**Finding a crystal with the wanted lattice parameter c among crystals of space group P4_12_12 that contain oxygen**

Among 10 crystals of space group P4_12_12 that contain oxygen, I wanted one with a lattice parameter c of 6.290 Å, to within 0.050 Å. The lattice parameter c was calculated with PBEsol in VASP for one candidate at a time.

For each candidate the mean atomic mass is already known and given here.

```
candidate,mean atomic mass (u)
LiInO2,38.4
TeO2,53.2
LiAlO2,16.5
LiScO2,21.0
SiO2,20.0
TiO2,26.6
CO2,14.7
GeO2,34.9
LiGaO2,27.2
NaAlO2,20.5
```

I chose the next candidate using a trend from earlier results for crystals of space group P4_12_12 that contain oxygen: where the mean atomic mass is higher, the lattice parameter c is mostly larger as well. I started with TiO2, which gives 8.343 Å. Too high. I moved to CO2, whose mean atomic mass is lower at 14.7 u, and got 5.596 Å. By a straight line through the two latest results, the target lies near a mean atomic mass of 17.7 u. So next is LiAlO2, at 16.5 u: 6.265 Å. That is close enough to 6.290 Å, so the search ends with this crystal.